**Finding the biaxial strain in the (100) plane that gives ScAlSi2O7 (C2) a wanted effective electron mass**

The question here concerns ScAlSi2O7 (C2): what biaxial strain in the (100) plane brings its effective electron mass to 1.80 mₑ, give or take 0.01 mₑ? Calculations with PBE, carried out in CP2K, provide the answer. A run is possible at each of -1.5, -0.75, 0, +0.75 and +1.5 %, and these are the only settings we can use.

The first run, at 0 %, gives 1.88 mₑ. The value so far lies above the target. Since one run cannot show the direction to go, we try −1.5 % next and obtain 2.00 mₑ. A linear estimate from the last two runs places the target at roughly +1.00 %, so the next run is at the nearest available setting, +0.75 %. It gives 1.84 mₑ. From the last two points, a straight line hits the target at about +1.31 %. Running at +1.5 %, as close as the settings allow, yields 1.81 mₑ. This meets the target of 1.80 mₑ within the tolerance, and so the search is finished.